Matching a wanted minimum direct gap within crystals that contain gallium

I wanted to find, among 10 crystals that contain gallium, one with a minimum direct gap of 3.22 eV give or take 0.10 eV. Each candidate was calculated in turn with r2SCAN in VASP. For the structures I used PBEsol relaxations done in advance, with a different method from the one used here.

I started from the mean atomic mass, which is known for all candidates:

| candidate | structure | mean atomic mass (u) |
|---|---|---|
| Sc2GaN3 | Pm | 33.6 |
| Al2GaIn2As5 | R3m | 72.8 |
| Rb2KGaF6 | Fm-3m | 39.4 |
| AlGa3As2P2 | Cm | 56.0 |
| AlGa2N3 | Cm | 34.7 |
| AlGaO3 | Cm | 28.9 |
| YSc3Ga3In2N9 | P31m | 43.8 |
| Ga5CuSe8 | P-42m | 74.6 |
| GaInSbP | R3m | 84.3 |
| Al3Ga2As3P2 | Cm | 50.7 |

In earlier results for crystals that contain gallium, the ones with a higher mean atomic mass mostly had a smaller minimum direct gap, which is what I used here.

I started with YSc3Ga3In2N9, which gives 2.48 eV.

The value is too low, so Sc2GaN3 is tried next for its lower mean atomic mass of 33.6 u. It gives 3.16 eV.

That matches 3.22 eV, so this is the crystal I was after, found in two runs.